## Bismuth-doped crystals with a specified change in volume per atom

This section searches 13 bismuth-doped crystals for a change in volume per atom of 4.0 % within 0.1 %, calculating one candidate after another with PBEsol in VASP. Known distance to the site's neighbours of the candidates (earlier calculations):

| candidate | crystal structure | defect | mean distance to neighbours (Å) |
|---|---|---|---|
| TiMoN2 | P3m1 | Bi-doped, cell of 32 atoms | 2.369 |
| Si6Ge7Sn | R3 | Bi-doped, cell of 42 atoms | 2.714 |
| SnSb | rock salt | Bi-doped, cell of 32 atoms | 3.102 |
| SiS2 | P2_1/c | Bi-doped, cell of 36 atoms | 2.617 |
| MnSe | rock salt | Bi-doped, cell of 28 atoms | 2.840 |
| Si5SnC6 | P3m1 | Bi-doped, cell of 48 atoms | 2.183 |
| Pb4TeSe3 | Pm-3m | Bi-doped, cell of 32 atoms | 3.040 |
| Sr3HfTi2O9 | Cmmm | Bi-doped, cell of 30 atoms | 2.172 |
| ZrHf3O8 | I-42m | Bi-doped, cell of 24 atoms | 2.196 |
| Sn4Pb2Se3S3 | Pm | Bi-doped, cell of 24 atoms | 3.055 |
| CdHgSeS | R3m | Bi-doped, −3% biaxial strain in the (0001) plane, cell of 28 atoms | 2.724 |
| GaAlAs2 | Cm | Bi-doped, −0.8% biaxial strain in the (100) plane, cell of 32 atoms | 2.619 |
| MnCuSb | I-4m2 | Bi-doped, cell of 24 atoms | 2.648 |

Rule from earlier results, limited to bismuth-doped crystals: a larger distance to the site's neighbours mostly goes with a smaller change in volume per atom. This rule guides the choice. Starting with Bi-doped SnSb, the calculated change in volume per atom is 0.8 %. Too low. Next: Bi-doped TiMoN2, with a smaller distance to the site's neighbours (2.369 Å). Result: 4.0 %. This is the crystal sought. The search is complete after two runs.